To find which of 15 silicon-doped crystals that contain arsenic reaches a substitution energy of 0.97 eV (within 0.09 eV), I ran PET-MAD-S 1.6 in UPET on one candidate after another. Here is the change in volume per atom for each candidate, taken from earlier calculations:

```
candidate,crystal structure,defect,change in volume (%)
YCuAs2,P4/nmm,"Si-doped, cell of 32 atoms",-0.3
Al2Ga3As2P3,Cm,"Si-doped, cell of 30 atoms",0.2
Ag3AsS4,P-43m,"Si-doped, cell of 32 atoms",-1.3
Ga3AsP2,Cmc2_1,"Si-doped, cell of 24 atoms",-0.7
AlGa3SbAsP2,Aem2,"Si-doped, cell of 32 atoms",-0.5
CuAsS,Pnma,"Si-doped, cell of 24 atoms",-1.0
TaCd2SbAs4,Pmm2,"Si-doped, cell of 32 atoms",-1.4
Ga6Sb3As2P,Cm,"Si-doped, cell of 24 atoms",-2.6
Th4AsP3,Im-3m,"Si-doped, cell of 32 atoms",0.1
In3SbAs2,Cm,"Si-doped, cell of 24 atoms",-1.8
TaNbAsP,Imm2,"Si-doped, cell of 36 atoms",-0.2
Al3In2As3P2,R3m,"Si-doped, cell of 30 atoms",0.9
Al3Ga3SbAs3P2,P31m,"Si-doped, cell of 36 atoms",-0.4
Al6SbAs4P,P3m1,"Si-doped, cell of 48 atoms",0.1
AlGaSbAs,R3m,"Si-doped, cell of 28 atoms",-2.0
```

Earlier results for silicon-doped crystals that contain arsenic suggest that the substitution energy is mostly higher when the change in volume per atom is larger. That guided my choice. For Si-doped Ga6Sb3As2P, my first candidate, the substitution energy is 0.50 eV. To bring the value up, Si-doped In3SbAs2 is chosen for its larger change in volume per atom (-1.8 %). Result: 0.98 eV. That matches 0.97 eV, so this is the crystal I was after, found in two runs.